## Tuning the formation energy of Cs2Pd3Se4 (Fmmm) by share of Pd replaced by Pt

At which share of Pd replaced by Pt does the formation energy of Cs2Pd3Se4 (Fmmm) reach -0.725 eV/atom, within 0.002 eV/atom? Calculations with PBEsol in Quantum ESPRESSO answer this. We can run at 0, 33.3, 66.7 and 100 %. No other settings are possible.

First run: at 100 %, the value is -0.693 eV/atom. The first run at an extreme setting gave a value that was too high. This leaves settings on one side only. We therefore try 66.7 %. The result is -0.712 eV/atom. A straight line through the two latest points suggests 44 %. Running at 33.3 %, as close as the settings allow, gives -0.726 eV/atom. This is within the tolerance of the target, -0.725 eV/atom. The search ends here, after three runs.